**Finding a crystal with a chosen maximum zone-centre phonon frequency without LO shift among crystals that contain titanium**

Using UPET 0.3.1 with PET-OMat-S, we calculate the maximum zone-centre phonon frequency without LO shift of one candidate at a time until one of the 10 crystals that contain titanium comes within 20.0 cm⁻¹ of 197.5 cm⁻¹. The table below lists the bulk modulus of each candidate, taken from earlier calculations.

```
candidate	bulk modulus (GPa)
TiWN (Pmn2_1)	259.20
TiTaAg2 (P4/mmm)	125.06
RbTiPBr2 (P-6m2)	35.01
TiCoCuAg (P4mm)	125.30
Ti4Nb4Si5Ge3 (Pm)	132.05
TiNbC2 (P4/mmm)	268.08
Ti6FeTeS (P-6)	127.96
TiW5N6 (P-31m)	355.89
TiNbAl3NiRu4 (Amm2)	195.31
TiNbMo2 (Cmmm)	187.43
```

Earlier results for crystals that contain titanium show that those with a higher bulk modulus mostly have a higher maximum zone-centre phonon frequency without LO shift. We use this to guide the choice.

1. Our first calculation is for TiNbAl3NiRu4, with a result of 328.9 cm⁻¹.
2. That is too high, so we turn to a crystal with a lower bulk modulus: TiTaAg2, with 125.06 GPa. It gives 205.0 cm⁻¹.

That is within the tolerance, so this crystal is the one we wanted.